Finding the strain along [010] under uniaxial stress that gives WMoN2 (Pmm2) a chosen volume per atom

At what strain along [010] under uniaxial stress does the volume per atom of WMoN2 (Pmm2) reach 10.17 Å³, to within 0.01 Å³? We answer this with calculations using r2SCAN in VASP 6.6.1. Only the settings -0.75, 0, +0.75 and +1.5 % are open to calculation, and no values in between can be tried.

Our first calculation is made at 0 %. It gives 10.20 Å³.

So far the value is too high. Physics gives a clear hint here: stretching a crystal usually gives it more volume. Following that hint, we move to −0.75 % and obtain 10.17 Å³. That is close enough to the target of 10.17 Å³, so we stop.